Setting the volume per atom of Cr6CdGe (Pm-3) with the biaxial strain in the (001) plane: a worked example

Here is our question. At which biaxial strain in the (001) plane does the volume per atom of Cr6CdGe (Pm-3) reach 13.11 Å³, within 0.02 Å³? We answer it with MACE-MPA-0 calculations in MACE. Keep in mind that only a few settings are available. They are -1.6, -0.8, 0, +0.8 and +1.6 %.

We begin at 0 %. The first run gives 12.88 Å³. The current value is too low. Here the physics helps, since stretching a crystal usually gives it more volume. The next setting is therefore +1.6 %. It gives 13.12 Å³. We have hit the target within the tolerance. The search is over.